Which pressure gives TaSi (P6_3/mmc) a lattice parameter c of 5.009 Å, within 0.003 Å? Each run is an optB88-vdW calculation in SIESTA 5.4.2. Calculations can be done at 0, 1.5, 3 and 4.5 GPa only.

Run 1 at 4.5 GPa yields 4.969 Å. The value so far is too low. Since pressure usually shortens the lattice parameters, the next setting is 3 GPa, which gives 4.985 Å. The last step moved toward the target but fell short, so 1.5 GPa is next. It gives 5.000 Å. The last two points put the target near 0.6 GPa on a straight line. Run at 0 GPa, the nearest available, gives 5.016 Å. Result of the search: no suitable setting. The neighbouring settings 0 GPa and 1.5 GPa give results on either side of 5.009 Å, both outside the tolerance. 0 GPa comes closest, with 5.016 Å. On a straight line between the two results, 5.009 Å is reached at about 0.7 GPa.